# Crystal selection by volume per atom among crystals of space group R3m

Among 17 crystals of space group R3m, a crystal with a volume per atom of 17.9 Å³ (tolerance 0.7 Å³) is sought. Each candidate is calculated separately with vdW-DF-cx in SIESTA.

Known values of mean atomic mass for all candidates:

```
candidate   mean atomic mass (u)
Cd2SeS                      84.0
SrTiNi2Bi2                 111.8
GeSb2Te3Se                 111.1
MgZnSeS                     50.2
Ge2BiSbSe5                  96.8
Ge2BiSbTe5                 123.8
MgCdTe2                     98.0
InBP2                       46.9
Mg2AsBr                     50.9
In4SiPb                    115.8
InTe                       121.2
GaInAs2                     83.6
GaIn4Sb4As                 109.1
Si3GeSnC3                   39.0
Ga3SbTe6                   109.7
In5AsN4                     70.5
AlAuSe2                     95.5
```

For crystals of space group R3m, earlier results indicate that mean atomic mass and volume per atom mostly rise together: a higher mean atomic mass goes with a larger volume per atom. This relation is used to select candidates.

Starting with GeSb2Te3Se, the calculation yields a volume per atom of 30.1 Å³. Since the value exceeds the target, the search moves to a lower mean atomic mass. Mg2AsBr, at 50.9 u, gives 29.4 Å³. Above target. Selecting a lower mean atomic mass: Si3GeSnC3, mean atomic mass 39.0 u, result 14.3 Å³. The two most recent results, on a straight line, reach the target at a mean atomic mass of approximately 41.8 u. Calculated next: InBP2 (46.9 u), with 18.4 Å³. This crystal meets the criterion, which concludes the search.